This section searches 13 crystals of space group P4/mmm that contain oxygen for a volume per atom of 13.94 Å³ within 0.20 Å³. Each candidate is calculated in turn with PBE+U in VASP. For all candidates, the mean atomic mass is known in advance, as the following table shows.

| candidate | mean atomic mass (u) |
|---|---|
| KBa2V3O10 | 39.16 |
| BaLaNi2O5 | 52.62 |
| Ce3ZrO8 | 53.30 |
| LiMg6MnO8 | 20.98 |
| Sr2TiTaO6 | 50.01 |
| LiMg6CrO8 | 20.80 |
| SrHoNi2O5 | 49.99 |
| Mg6MnCoO8 | 24.23 |
| Gd8TeS3O8 | 80.49 |
| Na2TaVO6 | 37.39 |
| Ba2TiTaO6 | 59.95 |
| RbEu2Nb3O10 | 51.76 |
| Ca2TiTaO6 | 40.50 |

Among crystals of space group P4/mmm that contain oxygen, a higher mean atomic mass mostly goes with a larger volume per atom, according to earlier results. The search uses this to pick the next candidate. For the first candidate, SrHoNi2O5, the calculation yields 12.30 Å³. The result is too low. A higher mean atomic mass points to Ba2TiTaO6, with 59.95 u, and the calculation gives 13.79 Å³. This gives 13.79 Å³ for Ba2TiTaO6, close enough to 13.94 Å³, and two runs complete the search.